### Share of P replaced by As as a control parameter for the formation energy of GeP (single layer)

The aim here is to find the share of P replaced by As at which the formation energy of GeP (single layer) equals -0.0330 eV/atom to within 0.0010 eV/atom. The calculations use PBE as implemented in VASP. Calculations are available only at 0, 33.3, 50, 83.3 and 100 %.

The first run, at 50 %, gives -0.0218 eV/atom. The result lies above the target. To find out which way to move, a second run is made at 83.3 %, giving -0.0309 eV/atom. Since the last step did not go far enough, the setting is advanced to 100 %, which yields -0.0359 eV/atom. No available setting meets the tolerance. The results for 83.3 % and 100 %, which are neighbours, bracket the target of -0.0330 eV/atom without reaching it. Of the two, 83.3 % comes closest at -0.0309 eV/atom. Linear interpolation places the target at about 90 %.